**Search over share of Sn replaced by Zr for a target volume per atom of GeSn3O8 (P2/m)**

At which share of Sn replaced by Zr does the volume per atom of GeSn3O8 (P2/m) reach 11.91 Å³, within 0.01 Å³? PBEsol calculations in SIESTA are used to find out. Only 0, 33.3, 66.7 and 100 % can be used as settings for the runs.

Starting from 66.7 % gives 12.00 Å³.

This is too high, and one run does not show which way to go. A second run at 33.3 % gives 11.91 Å³. This meets the target within the tolerance, which ends the search.